Finding the biaxial strain in the (10-10) plane that gives Nb2AlC (P6_3/mmc) a target density

The question is at which biaxial strain in the (10-10) plane the density of Nb2AlC (P6_3/mmc) reaches 6.66 g/cm³, within 0.02 g/cm³. I answered it with r2SCAN calculations in the unnamed code. The choice is limited to -4.5, -3, -1.5 and 0 %, so any answer has to be one of those.

Starting at 0 %, the run gives 6.42 g/cm³.

At this point the result is too low. The physics helps here: stretching a crystal usually lowers its density. So -1.5 % is the sensible next step, and it returns 6.54 g/cm³.

Fitting a straight line to the last two runs suggests -3.0 %. The closest setting on offer is -3 %, and the result is 6.67 g/cm³.

The result is within the tolerance around the target, which ends the search after three runs.